# Reaching a set minimum direct gap in SrTiO3 (cubic perovskite) by changing the biaxial strain in the (001) plane

For SrTiO3 (cubic perovskite), which biaxial strain in the (001) plane brings the minimum direct gap to 2.61 eV, within 0.01 eV? We calculate it with r2SCAN, using GPAW. The settings we can actually compute are -0.75, 0, +0.75 and +1.5 %, and no others.

We start at 0 % and get 2.64 eV.

That is too high. One run does not tell us which way to go, so we try −0.75 % next and get 2.65 eV.

The last step moved away from the target. At +1.5 %, on the opposite side, we get 2.57 eV.

The runs at 0 % and +1.5 % enclose the target. A run at +0.75 %, between them, gives 2.61 eV.

This is close enough to 2.61 eV, within the tolerance. The search ends after four runs.